## Searching crystals of space group Ibam that contain phosphorus for a target net spin moment per atom

The question here is which of 10 crystals of space group Ibam that contain phosphorus has a net spin moment per atom of 2.837 μB, within 0.100 μB, with the net spin moment per atom calculated for one candidate at a time at the PBE+U level in VASP 6.6.1. Previous calculations have established the volume per atom for each candidate, and the table that follows gathers these results.

```json
[
  {"candidate": "NaEu2AlP2", "volume per atom (Å³)": 26.0},
  {"candidate": "Gd2V2Cr2P5", "volume per atom (Å³)": 15.4},
  {"candidate": "Eu2Cu3As2P2", "volume per atom (Å³)": 19.5},
  {"candidate": "Eu2Pd3P5", "volume per atom (Å³)": 18.1},
  {"candidate": "Eu2GeP2", "volume per atom (Å³)": 25.7},
  {"candidate": "Gd2Cu3P4", "volume per atom (Å³)": 16.8},
  {"candidate": "KEu2GaP2", "volume per atom (Å³)": 27.2},
  {"candidate": "Eu2Cu3P4", "volume per atom (Å³)": 18.2},
  {"candidate": "Eu2Cu2RuP4", "volume per atom (Å³)": 18.1},
  {"candidate": "Eu2SnP2", "volume per atom (Å³)": 28.8}
]
```

Earlier results for crystals of space group Ibam that contain phosphorus point to a common trend: where the volume per atom is larger, the net spin moment per atom is mostly larger as well. This relation guided the choice of candidates.

Eu2Cu2RuP4 is taken as the first candidate and yields 0.000 μB.

Because the last value is too low, Eu2SnP2 is chosen next for its larger volume per atom of 28.8 Å³, yielding 2.829 μB.

The crystal thus satisfies the requirement, and the search concluded after two runs.